For Sb4Te3Se3 (C2/m), we look for the share of Te replaced by S that brings the lattice parameter c to 7.135 Å, allowing a tolerance of 0.010 Å. Each run is a calculation with PET-MAD-S 1.6+D3(BJ) in UPET 0.3.1. We should keep in mind that runs can only be made at the following settings: 0, 33.3, 66.7 and 100 %.

We begin at 0 % and obtain 7.161 Å. With the first run at one end of the range and its value too high, there is only one direction left to search. 33.3 % comes next and yields 7.088 Å. Between the neighbouring settings 0 % and 33.3 % the result passes the target of 7.135 Å, yet neither run falls within the tolerance. The best we have is 0 %, which gives 7.161 Å. If we interpolate linearly, the target corresponds to about 12 %.